The question was which of 11 crystals of space group Imm2 has a longitudinal speed of sound of 5.0 km/s, within 0.1 km/s. The longitudinal speed of sound was calculated with MACE-MPA-0 in MACE, for one candidate at a time. From earlier calculations, the following values of mean nearest-neighbour distance are available for the candidates:

| candidate | mean nearest-neighbour distance (Å) |
|---|---|
| Mg2GeH2O5 | 1.5299 |
| GaIn2AsP2 | 2.4755 |
| ZrNbCrN3 | 2.1431 |
| NbNiPt | 2.7164 |
| NbRhIr2O8 | 1.9989 |
| YTaW2Mo2 | 2.8291 |
| PdRh7Mo | 2.6738 |
| Al5CoPd3 | 2.5069 |
| Zr3MoN2 | 2.1778 |
| In4BAsP4 | 2.4593 |
| Si2N2O | 1.6750 |

The candidates were chosen with the help of earlier results for crystals of space group Imm2, in which a larger mean nearest-neighbour distance mostly goes together with a lower longitudinal speed of sound. First, PdRh7Mo was calculated, with a result of 6.0 km/s. Too high a result was obtained, and the next candidate, YTaW2Mo2, was picked for its larger mean nearest-neighbour distance of 2.8291 Å. Its result is 4.7 km/s. By a linear estimate through the last two results, the target lies at a mean nearest-neighbour distance of about 2.7933 Å. Among the remaining candidates, NbNiPt is closest, at 2.7164 Å, and gave 5.0 km/s. This agrees with the target of 5.0 km/s within the tolerance, and the search was concluded with this crystal. In total, three runs were made.